Among 14 single layers, one with an ionisation energy of 6.87 eV, within 0.07 eV, is sought. Each candidate gets a separate HSE06 calculation in VASP. The crystal structures were relaxed beforehand with PBE+D3(BJ). From earlier calculations, the candidates have the following band gaps:

| candidate | band gap (eV) |
|---|---|
| WS2 | 2.43 |
| P2Se3 | 2.69 |
| ZrSe2 | 1.06 |
| BiI3 | 3.31 |
| HfSe2 | 1.20 |
| Sb2TeSeS | 1.06 |
| Cu2WS4 | 2.52 |
| ZrHf3Se8 | 1.15 |
| SnSe2 | 1.42 |
| CuCl | 4.10 |
| As2Te3 | 1.01 |
| CdCl2 | 5.39 |
| GaSe | 2.95 |
| TiSe2 | 1.40 |

Within single layers, earlier results indicate that the ionisation energy is mostly higher where the band gap is larger. This guides which candidate comes next.

The first candidate is Cu2WS4, with an ionisation energy of 6.43 eV. The value falls short of the target, which points to a larger band gap. GaSe, with 2.95 eV, gives 6.34 eV. Against the rule of thumb, GaSe lands further from the target. The band gap alone does not decide the outcome, and the search continues. A larger band gap should raise the result, so CuCl (4.10 eV) follows and gives 6.84 eV. This crystal is the one sought, and the search ends.